I looked for one of 12 crystals of space group R3m with a minimum direct gap of 1.52 eV within 0.09 eV, calculating the candidates one by one with r2SCAN in VASP. I should mention that the crystal structures were relaxed beforehand with PBEsol, not with the method used here. The mean atomic mass of each candidate, which was already available, is shown in the table that follows.

```
candidate    mean atomic mass (u)
MgHgS2                      72.25
Cd3Hg2SeS4                  94.56
Al2GaInP4                   45.30
Ga3AlN4                     36.52
AlCuAsCl                    50.23
Al2In2As3P                  67.42
Al5AsP4                     33.37
Ge4SnTe2S3                  76.06
Zn2Be3Cd2S7                 43.36
LuScNi2Sb2                  96.81
Al4In3As4P3                 60.36
ScGaN2                      35.67
```

For crystals of space group R3m, previous results suggest that where the mean atomic mass is higher, the minimum direct gap is mostly smaller. I let that guide the search.

1. I started with Ga3AlN4, which came out at 2.61 eV.
2. Being above the target, this pointed towards a higher mean atomic mass, so I took Al2In2As3P next, with a mean atomic mass of 67.42 u, and got 1.28 eV.
3. Drawing a straight line through the two latest results gives about 61.84 u for the mean atomic mass. Al4In3As4P3, at 60.36 u, is the nearest of the remaining crystals, and its result was 1.36 eV.
4. A linear estimate from the last two points suggests a mean atomic mass of roughly 46.24 u. The closest remaining candidate is Al2GaInP4 at 45.30 u, which gave 1.69 eV.
5. A linear estimate based on the last two runs points to a mean atomic mass of about 53.06 u, so I took AlCuAsCl, whose mean atomic mass of 50.23 u is the nearest remaining. It gave 1.55 eV.

This crystal fits the target, so no further candidates needed checking.